## Search for the strain along [001] under uniaxial stress that gives Hf2TiNbO8 (Cm) the wanted density

Using VASP with r2SCAN, a series of runs for Hf2TiNbO8 (Cm) was made to locate the strain along [001] under uniaxial stress that gives a density of 6.628 g/cm³ to within 0.004 g/cm³. Runs are restricted to -2.4, -1.2, 0, +1.2 and +2.4 %.

The first run, at 0 %, gives 6.616 g/cm³. So far the result is too low, and stretching a crystal usually lowers its density. The search therefore moves to -2.4 %, where the value is 6.654 g/cm³.

A straight line through the last two runs reaches the target at about -0.8 %. The nearest available setting is -1.2 %, which gives 6.636 g/cm³. Although 6.628 g/cm³ falls between the results for the neighbouring settings -1.2 % and 0 %, neither comes within the tolerance. Of the two, -1.2 % is closer, giving 6.636 g/cm³. Interpolating linearly between them places the target at about -0.7 %.